## The biaxial strain in the (0001) plane at which Ga2TeSe (P6_3mc) reaches a chosen mean nearest-neighbour distance

At which biaxial strain in the (0001) plane does the mean nearest-neighbour distance of Ga2TeSe (P6_3mc) reach 2.5130 Å, within 0.0020 Å? To answer this I ran calculations with PBE+D3(BJ) in GPAW 26.7.0. Please keep in mind that the runs are restricted to -3, -1.5, 0, +1.5 and +3 %.

At 0 %, the first calculation gave 2.5166 Å. With the result too high, I relied on the fact that stretching a crystal usually moves its atoms apart. That points towards −3 %, which gave 2.4981 Å. The results at −3 % and 0 % bracket the target. The next run, at −1.5 % between them, gave 2.5072 Å. No setting meets the requirement. The target of 2.5130 Å lies between the results for −1.5 % and 0 %, which are neighbouring settings, but neither result is within the tolerance. The closer of the two is 0 %, with 2.5166 Å. A straight line between the two results reaches 2.5130 Å at about −0.6 %.